## Search over share of Ga replaced by Al for a target band gap in Ga2AsP (P3m1)

The aim here is to find the share of Ga replaced by Al at which the band gap of Ga2AsP (P3m1) reaches 1.357 eV within 0.050 eV, using PBE calculations in the unnamed code. Runs are available at 0, 33.3, 50, 83.3 and 100 % and at no other settings, which means the setting in question can only be one of these.

At 50 %, the first value obtained is 1.202 eV. As the result is too low and the direction of change is not yet known, the next run is placed at 33.3 %, which yields 1.127 eV. From a straight line through the last two runs, the target should be reached at about 85 %. The next run is therefore made at 83.3 %, the nearest setting available, and gives 1.357 eV. This lies within the tolerance, so the search ends here after three runs.